## Finding a given density among crystals of space group P3m1

Search among 10 crystals of space group P3m1 for a density of 4.981 g/cm³ (tolerance 0.100 g/cm³). Each candidate run separately, PET-MAD-S 1.6+D3(BJ) in UPET. Mean atomic mass of each candidate, already known:

| candidate | mean atomic mass (u) |
|---|---|
| Mg3CdTeS3 | 51 |
| Al6As5P | 47 |
| Li3LaSeC | 42 |
| CuSbPCl | 63 |
| Ga5InAsP5 | 58 |
| Si3SnC4 | 31 |
| CdHgSeS | 106 |
| AlGa2Sb3 | 89 |
| HfPI | 112 |
| Al4TeSeS2 | 47 |

Previous results for crystals of space group P3m1: higher mean atomic mass, mostly higher density. Used to order the candidates.

The first candidate, CdHgSeS, gives 6.509 g/cm³. Above target. The next candidate, CuSbPCl, has a lower mean atomic mass of 63 u and returns 5.015 g/cm³. This crystal fits. No further candidates checked.